Matching the density of Ca2LiLaTi4O12 (I4/mmm) to a target through the pressure

At which pressure does the density of Ca2LiLaTi4O12 (I4/mmm) reach 4.29 g/cm³, within 0.02 g/cm³? Calculations with PET-OMat-S in UPET answer this. Runs are available only at 0, 4, 8 and 16 GPa.

Starting at 4 GPa, we obtain 4.39 g/cm³. With the value too high and given that pressure raises the density, the search continues at 0 GPa: 4.29 g/cm³. The target, 4.29 g/cm³, is met within tolerance, and the search ends.